Sought: the share of C replaced by Si that gives C (diamond) a volume per atom of 10.65 Å³ ± 0.70 Å³. Method: PBEsol. Program: ABINIT. Calculations are available only at 0, 25, 50, 87.5 and 100 %.

Starting at 100 %, the value obtained is 20.05 Å³.

The value from the first run, taken at the outermost setting, was too high. This left one side of the range open, and 87.5 % was tried next, with the result 17.16 Å³.

The straight line through the previous two results meets the target at roughly 59 %, so the next run is at 50 %, the closest setting available. It gives 10.32 Å³.

This is within the tolerance of the target, and the search ends.

Below, each run described above appears in the order it was made.

| share replaced (%) | volume per atom (Å³) |
|---|---|
| 100 | 20.05 |
| 87.5 | 17.16 |
| 50 | 10.32 |